Among 10 crystals of four elements, one with an electronic permittivity of 6.572 (within 0.100) is sought. Candidates are calculated one after the other with LDA in VASP 6.6.1. All structures were relaxed with r2SCAN before these calculations were carried out. For each candidate, minimum direct gap is already known from earlier calculations and is listed here:

| candidate | minimum direct gap (eV) |
|---|---|
| HfZn2SiO6 (R3) | 3.4 |
| Mg2TaAlO6 (Fm-3m) | 1.6 |
| Zn2SiSnO6 (R3) | 2.2 |
| CaGaAsO (P6_3mc) | 1.5 |
| BeCdSeS (Pmm2) | 1.4 |
| Ba2TaAlO6 (Fm-3m) | 3.6 |
| K2TaNbO6 (Fm-3m) | 1.7 |
| ScInW2O8 (P-3m1) | 3.4 |
| Ba2CdSe2F2 (P-4m2) | 1.7 |
| Sc2GeSnO7 (Cm) | 3.6 |

Since earlier results for crystals of four elements show that a lower electronic permittivity is mostly found together with a larger minimum direct gap, the candidates were chosen accordingly.

A first calculation for Mg2TaAlO6 yields 4.466. This is too low, so a crystal with a smaller minimum direct gap is taken next: BeCdSeS, with a minimum direct gap of 1.4 eV. It gives 6.587. This is therefore the crystal that was being looked for, with the target of 6.572 met within tolerance.